Crystals that contain phosphorus: locating a crystal with a chosen band gap

We look among 12 crystals that contain phosphorus for one with a band gap of 1.53 eV, within 0.06 eV. The band gap is calculated for one candidate at a time, with PBE in FLEUR MaX-R8.1. We used structures relaxed with PBEsol. We already know the mean atomic mass of all candidates. The table shows it.

| candidate | mean atomic mass (u) |
|---|---|
| B3PN2 (I-4m2) | 15.2 |
| LiMgP (Pnma) | 20.7 |
| GaInP2 (R3m) | 61.6 |
| Ga2In2AsP3 (Amm2) | 67.1 |
| Al3As2P (P3m1) | 43.6 |
| AlGa2P3 (P6_3mc) | 43.2 |
| LuGaAsP (Pmm2) | 87.6 |
| Ga2AsP (R-3m) | 61.3 |
| YAlAsP (R3m) | 55.4 |
| TaNb2P3 (Cmmm) | 76.6 |
| AlB2PN2 (I-4m2) | 17.9 |
| Ga2InP3 (I-4m2) | 57.9 |

For crystals that contain phosphorus, mean atomic mass and band gap mostly move in opposite directions in earlier results. A higher mean atomic mass therefore suggests a smaller band gap. We start with Ga2In2AsP3. It gives 0.65 eV. Since the value is too low, we try LiMgP. Its mean atomic mass of 20.7 u is lower. The result is 1.53 eV. The tolerance is met. The search is complete after two runs.